The strain along [0001] under uniaxial stress at which the density of GaAlAs2 (R3m) comes to 4.38 g/cm³, within 0.01 g/cm³, is sought. Calculations were performed with PBE in GPAW. No settings other than -3, -1.5, 0, +1.5 and +3 % were considered in the calculations.

At 0 %, the first run yields 4.30 g/cm³.

The next run used -3 %, which gave 4.38 g/cm³. This setting was chosen on the side indicated by physics, since stretching a crystal usually lowers its density and the preceding value was too low.

This value lies within the tolerance, so the search was concluded after two runs.